### The mean nearest-neighbour distance of ZnTe (P6_422) as a function of the thickness of a film with (11-20) faces

To find the thickness of a film with (11-20) faces for which the mean nearest-neighbour distance of ZnTe (P6_422) equals 2.606 Å within 0.002 Å, we run a series of r2SCAN calculations in the unnamed plane-wave code. We can run calculations at 5, 7.1, 9.2 and 11.4 Å, and at no other settings.

At 9.2 Å, the starting point, the result is 2.617 Å. Since the result is too high and the direction is not yet known, a second run at 5 Å is needed. It yields 2.575 Å. The target is now enclosed by the results at 5 Å and 9.2 Å. Trying 7.1 Å, which lies between them, gives 2.605 Å. With the result inside the tolerance around the target of 2.606 Å, the search is complete.